# Finding a crystal with the wanted density among crystals that contain antimony

The question was which of 10 crystals that contain antimony had a density of 6.23 g/cm³, within 0.20 g/cm³. I calculated the density for one candidate at a time with PBEsol in VASP.

Each candidate's mean atomic mass was known in advance and is given here.

| candidate | structure | mean atomic mass (u) |
|---|---|---|
| Ga4In2SbAs3P2 | P1 | 76.42 |
| Ga2InSb2P | Imm2 | 88.13 |
| Nb4Fe3RuSb4 | P-43m | 93.94 |
| LiCu2Sb2 | I4/mmm | 75.51 |
| WSb2Se6 | Aea2 | 100.13 |
| Al2InBSb2P2 | Pmm2 | 60.63 |
| Ba2NbSbO6 | Amm2 | 58.53 |
| Ni4Bi3Sb | P-6m2 | 122.93 |
| AlB2SbAsP | Cm | 46.04 |
| MgSiSb2 | I-42d | 73.98 |

I relied on a trend seen in earlier results for crystals that contain antimony: a higher mean atomic mass mostly came with a higher density. First I calculated Ga4In2SbAs3P2. Its density was 5.20 g/cm³. Too low, so I moved to a higher mean atomic mass and tried Ga2InSb2P, whose mean atomic mass is 88.13 u. The result was 5.34 g/cm³. The result fell short, so the next pick was WSb2Se6, which has a higher mean atomic mass (100.13 u). That gave 6.31 g/cm³. Since that was close enough to 6.23 g/cm³, this crystal was the one sought.